# Finding the biaxial strain in its plane that gives W2Se3S (single layer) the wanted mean nearest-neighbour distance

To find the biaxial strain in its plane that brings the mean nearest-neighbour distance of W2Se3S (single layer) to 2.4936 Å, within a tolerance of 0.0004 Å, a sequence of GFN1-xTB calculations was run with tblite. In practice this question can only be addressed at -0.5, 0, +0.5 and +1 %, since these are the only settings at which runs are possible.

Starting at +1 %, one obtains 2.5021 Å. The result so far was too high, and since stretching a crystal usually moves its atoms apart, the next run used 0 %, which gave 2.4962 Å.

Linear estimation from the two most recent results places the target near -0.44 %. The closest setting on offer is -0.5 %, where the result is 2.4935 Å. This value is within the tolerance of the target, so no further runs were needed, and the search was complete after three runs.

For reference, the table below lists every run discussed so far, arranged in the sequence in which it was performed.

```
strain (%)  mean nearest-neighbour distance (Å)
1                                        2.5021
0                                        2.4962
-0.5                                     2.4935
```